Which pressure brings the volume per atom of Cd5SeS4 (R3m) to 25.098 Å³ within 0.100 Å³? Runs with PBE in VASP answer this. We can only run the calculations at 0, 2, 4 and 6 GPa.

First run: 0 GPa, giving 26.810 Å³. So far the result is too high. We know that pressure lowers the volume per atom. This points to 2 GPa, which gives 25.872 Å³.

A straight line through the last two points gives about 3.7 GPa. The nearest available setting is 4 GPa. It yields 25.089 Å³. That matches 25.098 Å³ within the tolerance, and the search is done.